## Crystals of three elements with a target Young's modulus: a computational search

We search 13 crystals of three elements for a Young's modulus of 193.08 GPa, allowing a tolerance of 9.00 GPa. Each candidate is treated individually with UPET 0.3.1 at the PET-OMat-S level.

For each candidate, the volume per atom has been determined in earlier calculations. These values are collected below.

```
candidate,structure,volume per atom (Å³)
Ti2MnRh,P4/mmm,13.997
InCo3O6,R3,9.690
AlGa3Sb4,P-43m,30.081
Hf2SiN4,Cc,11.837
KMgAs,P4/nmm,27.523
NaLaPt10,P6/mmm,18.676
RuMoN2,P-3m1,9.920
CoPd3Si4,Pm,14.181
YInP2,R-3m,22.088
Ti2CuW,P4/mmm,15.432
ReMoO6,P4/mbm,13.725
CoRu3Si8,Pm-3m,14.709
ZrRuC,P-62m,12.812
```

Within crystals of three elements, a larger volume per atom has mostly been found together with a lower Young's modulus in previous results, and this observation informs which candidate is examined next.

1. The first candidate is CoPd3Si4, with a calculated Young's modulus of 159.66 GPa.
2. The result being too low, the search proceeds to Hf2SiN4, whose volume per atom of 11.837 Å³ is smaller. It returns 198.84 GPa.

This identifies the crystal sought, and no further candidates need to be examined.